We look for the biaxial strain in the (100) plane at which the in-plane stress of In4Te3S3 (C2/m) equals 0.96 GPa, allowing a tolerance of 0.20 GPa. The answer comes from calculations with r2SCAN+rVV10 in the unnamed plane-wave code. Calculations are available only at the following settings: -2, -1, +1 and +2 %.

At -1 %, the starting point, the result is -1.02 GPa.

Because more stretching needs more tensile stress, a result that is too low tells us which side to search on. The next run uses +1 % and gives 0.95 GPa.

This is within the tolerance, so the search ends here.